Search among crystals with the wurtzite structure for a given band gap

For 9 crystals with the wurtzite structure, the aim is to find one with a band gap of 7.404 eV (tolerance 0.200 eV). The band gap was obtained one candidate at a time, using WC in GPAW 26.7.0.

Values of mean nearest-neighbour distance known from earlier calculations are listed below for each candidate:

| candidate | mean nearest-neighbour distance (Å) |
|---|---|
| CdSe | 2.630 |
| CdTe | 2.803 |
| CdO | 2.181 |
| ZnTe | 2.621 |
| CdS | 2.520 |
| GaSn | 2.609 |
| LiF | 1.894 |
| AlP | 2.368 |
| AlN | 1.895 |

Earlier results for crystals with the wurtzite structure indicate that those with a larger mean nearest-neighbour distance mostly have a smaller band gap, and the choice was guided by this.

1. A first calculation for AlP yields 1.831 eV.
2. This is too low, so a crystal with a smaller mean nearest-neighbour distance is taken next: AlN, with a mean nearest-neighbour distance of 1.895 Å. It gives 4.087 eV.
3. As the result is below the target, LiF was chosen next for its smaller mean nearest-neighbour distance (1.894 Å). This gives 7.384 eV.

This is therefore the crystal that was being looked for, with the target of 7.404 eV met within tolerance.